## Finding the biaxial strain in the (0001) plane at which MoN (WC type) reaches a given density

Problem: find the biaxial strain in the (0001) plane for which the density of MoN (WC type) equals 8.940 g/cm³ within a tolerance of 0.010 g/cm³. Calculations use PET-MAD-S 1.6 in UPET. Consider only 0, +0.8, +1.6 and +2.4 %, since runs at any other setting are not possible here.

Start with 0 %. The result is 9.041 g/cm³.

With the value too high, the next setting is chosen on the side indicated by the fact that stretching a crystal usually lowers its density. This is +1.6 %, and the result is 8.847 g/cm³.

The line through the two most recent results meets the target at roughly +0.83 %. Rounded to an available setting, this is +0.8 %, giving 8.944 g/cm³.

This meets the target: at +0.8 % the value is 8.944 g/cm³. The search took three runs.